Among 13 crystals of space group P-4m2, the aim is to find a crystal with an elastic constant C33 of 210.04 GPa, within 5.00 GPa. The calculations use PET-OMat-S in UPET 0.3.1 and treat one candidate at a time. The following table lists the volume per atom of each candidate, taken from earlier calculations.

```
candidate    volume per atom (Å³)
Mn3Fe3Sn2N2                12.141
AlInB2N4                    9.173
HfNbO4                     11.123
InAlN2                     13.117
Ti4Ni3P8                   13.550
Si3C                       14.894
MnFeCo3Ni3                 11.102
Ti3C2F                     11.590
ScAlGa2N4                  12.171
RbTiCuN2                   16.973
ZrNbO4                     11.282
Hf2SiGeSe2                 18.631
Al3Sb2As                   27.878
```

Since earlier results for crystals of space group P-4m2 show that those with a larger volume per atom mostly have a lower elastic constant C33, the volume per atom of each candidate offered a guide to where its elastic constant C33 would lie. Hf2SiGeSe2 is calculated first. Its elastic constant C33 is 127.53 GPa. This is below the target, and InAlN2 is chosen next for its smaller volume per atom of 13.117 Å³. It yields 212.36 GPa. The search ends here, as this crystal is the one that was looked for.